**Locating a target maximum zone-centre phonon frequency without LO shift among crystals that contain selenium**

The search covers 10 crystals that contain selenium, with a maximum zone-centre phonon frequency without LO shift of 223.1 cm⁻¹, within 10.0 cm⁻¹, as the aim. One candidate at a time is calculated with LDA in CP2K 2026.2.

The table gives the known mean atomic mass of each candidate.

```
candidate         mean atomic mass (u)
Sn3Se4S2 (Cm)                     81.8
Al2GeSe (I-42d)                   51.4
In2SeS (R3m)                      85.2
Cd4TeSe3 (P3m1)                  101.8
BiSbSe3 (Cm)                     113.5
ScBSe3 (I-4m2)                    58.5
GaSe (P6_3/mmc)                   74.3
Al4Te2SeS (P3m1)                  59.3
BiSbSe3 (R3m)                    113.5
ScAsTe2Se (R3m)                   90.8
```

In crystals that contain selenium, as earlier results show, the maximum zone-centre phonon frequency without LO shift mostly falls as the mean atomic mass rises, being lower where the mean atomic mass is higher, and the choice follows this.

First, Al2GeSe is calculated, giving 391.6 cm⁻¹. Too high. Moving to a higher mean atomic mass, the next candidate is Sn3Se4S2 (81.8 u), which gives 298.3 cm⁻¹. Drawn through the last two results, a straight line meets the target at a mean atomic mass of about 106.3 u. Nearest among those left is Cd4TeSe3, at 101.8 u. It yields 201.3 cm⁻¹. A straight line through the two latest results suggests a mean atomic mass near 97.3 u. The remaining crystal closest to it is ScAsTe2Se (90.8 u), with a result of 258.6 cm⁻¹. After four runs, the search closes without a match. The guiding rule and the data gathered point to a mean atomic mass between 90.8 u and 101.8 u, but none of the remaining candidates lies there. The nearest value obtained was that of Cd4TeSe3, at 201.3 cm⁻¹.